Which thickness of a film with (100) faces gives Pb3O4 (Pbam) the minimum direct gap we want

Take Pb3O4 (Pbam). Which thickness of a film with (100) faces gives it a minimum direct gap of 1.89 eV, to within 0.03 eV? We'll find out by running LDA in CP2K 2026.2. Before these runs, the structures had already been relaxed, using HSE06. Runs are possible at 6.8, 10.2, 13.6 and 17 Å. That's the full list.

At 13.6 Å, the result is 1.44 eV. That's our starting point. That's too low. One run doesn't tell us which way to go. So we try 10.2 Å next. It gives 1.51 eV.

Right direction, too small a step. Next is 6.8 Å. Result: 1.91 eV. This one is within the tolerance. So we are finished. It took three runs.

Here is the full list of runs, in the order they were done.

| thickness (Å) | minimum direct gap (eV) |
|---|---|
| 13.6 | 1.44 |
| 10.2 | 1.51 |
| 6.8 | 1.91 |